At which thickness of a film with (001) faces does the minimum direct gap of BaO2 (I4/mmm) reach 2.60 eV, within 0.03 eV? Calculations with PBE in Quantum ESPRESSO can answer this. Runs were possible at a fixed set of settings only. These were 3.5, 6.9, 10.4 and 13.8 Å.

The search begins at 3.5 Å, with a result of 2.94 eV.
The first run sat at one end of the range of settings, and its value was too high. That leaves only settings on one side. The next run uses 6.9 Å. It gives 2.59 eV.
The value is within the tolerance. No further runs are needed.